Formation energy of Ga3BP3N (Amm2) as a function of share of Ga replaced by Al

The share of Ga replaced by Al giving Ga3BP3N (Amm2) a formation energy of −0.53 eV/atom (within 0.03 eV/atom) is sought. Each run uses MACE-MPA-0 in MACE 0.3.16. Runs are available only at 0, 33.3, 66.7 and 100 %.

At 33.3 %: −0.33 eV/atom. High by more than the tolerance. Second point at 66.7 %: −0.44 eV/atom. Estimate by straight line: 94 %. Next run at 100 %: −0.60 eV/atom. The two neighbouring settings 66.7 % and 100 % bracket the target of −0.53 eV/atom, yet both results are outside the tolerance, so the search stops here. Nearest result: −0.60 eV/atom, for 100 %. Linear estimate of where the target would be reached: 85 %.